The task is to determine at which biaxial strain in the (001) plane the volume per atom of BP (zinc blende) comes to 11.64 Å³ within 0.06 Å³. Each run is an r2SCAN calculation in VASP. The setting cannot be varied freely here, because results can be obtained at -3, -1.5, 0, +1.5 and +3 % and at no other values.

Starting at +1.5 %, we find 11.91 Å³. So far the value is too high. Since stretching a crystal usually gives it more volume, the next setting should lie on the side that corrects this, and we therefore try 0 %, which gives 11.64 Å³. Since this is close enough to the target of 11.64 Å³, no further runs are needed.